For In2O3 (Pbcn), which biaxial strain in the (100) plane gives a volume per atom of 12.240 Å³, within 0.010 Å³? Each run is a PET-MAD-S 1.6 calculation in UPET 0.3.1. Runs can be made only at -1.5, -1, -0.5 and 0 %. Settings in between cannot be run.

Start at 0 %. Result: 12.325 Å³. Because stretching a crystal usually gives it more volume and the current value is too high, the next setting to try is −1 %. This yields 12.208 Å³. A straight line through the last two runs reaches the target at about −0.73 %. The nearest available setting is −0.5 %. It gives 12.265 Å³. No setting meets the tolerance. −1 % and −0.5 % are neighbouring settings. The target 12.240 Å³ lies between their results, but neither result is close enough. The closer one is −0.5 %, with 12.265 Å³. A straight line between the two results reaches the target at about −0.72 %.